This search covers 14 crystals that contain tantalum. The goal is a formation energy of -0.682 eV/atom within 0.050 eV/atom, and candidates are calculated one after another using optB86b-vdW in VASP. The table below lists the volume per atom of each candidate, taken from earlier calculations.

| candidate | volume per atom (Å³) |
|---|---|
| Ta2VN3 (Amm2) | 10.137 |
| TaWMoN3 (P3m1) | 10.392 |
| TaAg4 (I4/m) | 17.025 |
| Ta2Cu3Ag (P3m1) | 15.080 |
| Ta3CN2 (Amm2) | 11.672 |
| TaNbMo2 (P2/m) | 16.577 |
| Hf2TaN (Cmmm) | 16.075 |
| HfTaSi4 (F222) | 15.274 |
| TaNbMo6 (P4/mmm) | 16.073 |
| Ti3TaSi4 (Pmmm) | 14.822 |
| TaN (wurtzite) | 12.993 |
| TaVC2 (P4/mmm) | 10.201 |
| TaPt2 (I4/mmm) | 16.232 |
| TaAlCoCu (Pmm2) | 13.649 |

Earlier results for crystals that contain tantalum show that those with a larger volume per atom mostly have a higher formation energy. We use this to guide the choice of the next candidate.

We start with TaAlCoCu. It gives -0.056 eV/atom. To bring the value down toward the target, we try a smaller volume per atom. TaWMoN3, at 10.392 Å³, gives -0.715 eV/atom. This crystal meets the target of -0.682 eV/atom within the tolerance, so it is the one we were looking for, found after two runs.